The aim is to find, among 14 crystals of space group P6_3/mmc, a crystal whose maximum zone-centre phonon frequency without LO shift is 417 cm⁻¹ to within 20 cm⁻¹. Candidates were calculated one after another using MACE-MPA-0 in MACE. Earlier calculations provide the volume per atom for every candidate, as given in the following table.

| candidate | volume per atom (Å³) |
|---|---|
| Li2AgP | 15.8 |
| AlInCd2O5 | 13.6 |
| TaB2 | 9.7 |
| GaInSe3 | 25.6 |
| Li3P | 14.8 |
| SrCuP | 20.9 |
| GdScIn | 26.5 |
| LiInO2 | 14.0 |
| InHgO2 | 16.6 |
| CoIrGe | 13.1 |
| HfTa3C2 | 14.3 |
| Li3N | 8.6 |
| BaZrS3 | 26.6 |
| Li3As | 16.3 |

Within crystals of space group P6_3/mmc, the volume per atom and the maximum zone-centre phonon frequency without LO shift have mostly moved in opposite directions in earlier results, those with a larger volume per atom having a lower maximum zone-centre phonon frequency without LO shift. The next candidate is chosen accordingly.

For LiInO2, the first candidate, the calculated maximum zone-centre phonon frequency without LO shift is 835 cm⁻¹. The value lies above the target. GaInSe3, whose volume per atom is larger at 25.6 Å³, is therefore calculated next and gives 234 cm⁻¹. The last two results define a straight line. It reaches the target at a volume per atom of about 22.1 Å³. Among those left, SrCuP is closest, at 20.9 Å³, and gives 238 cm⁻¹. The value lies below the target. Li2AgP, whose volume per atom is smaller at 15.8 Å³, is therefore calculated next and gives 410 cm⁻¹. The search ends with Li2AgP, whose value of 410 cm⁻¹ meets the target. In total, four runs were needed.